**Memo: share of Ge replaced by Si needed to reach a target lattice parameter a for Ge3N4 (Fd-3m)**

To find the share of Ge replaced by Si that brings the lattice parameter a of Ge3N4 (Fd-3m) to 8.217 Å (within 0.020 Å), a series of PBEsol calculations was run in VASP 6.6.1. Only the following settings can be checked: 0, 33.3, 50, 83.3 and 100 %.

First, at 100 %: 7.746 Å. Run one was made at the end of the range and returned too low a value. That leaves settings on one side only. 83.3 % comes next and gives 7.830 Å. Drawing a straight line through the last two results puts the target near 6 %. At 0 %, the nearest setting available, the result is 8.230 Å. The result meets the target (8.217 Å) within tolerance. Search complete.